At which share of Hg replaced by Cd does HgTe (zinc blende) reach a Poisson's ratio of 0.2992, within 0.0020? Stillinger-Weber calculations in LAMMPS answer this. Runs can be made at 0, 25, 50, 75 and 100 % only.

The first run, at 25 %, gives 0.3351. This is too high. To find the direction, a second run at 0 % gives 0.3469. That went the wrong way, so 50 % is tried instead and gives 0.3228. A straight line through the last two runs reaches the target near 99 %. The nearest available setting, 100 %, gives 0.2978. This matches 0.2992 within the tolerance. The search ends after four runs.

Each run described so far appears below, first to last.

```
share replaced (%)  Poisson's ratio
25                           0.3351
0                            0.3469
50                           0.3228
100                          0.2978
```